Strain along [001] under uniaxial stress required for a target volume per atom in Ga3As2P (Imm2)

The question considered is which strain along [001] under uniaxial stress brings the volume per atom of Ga3As2P (Imm2) to 22.50 Å³, with a tolerance of 0.01 Å³. It is answered by PBE calculations in the unnamed plane-wave code. Results exist for the settings -2.25, -1.5, -0.75 and 0 % only. Intermediate settings were not computed.

The first run, at 0 %, gives 22.70 Å³. As stretching a crystal usually gives it more volume, and the value obtained so far was too high, the search continued with -0.75 %. The result was 22.63 Å³. A straight line through the last two runs reaches the target at about -2.14 %. The nearest available setting is -2.25 %, which gives 22.50 Å³. As the result falls within the tolerance, the search is complete.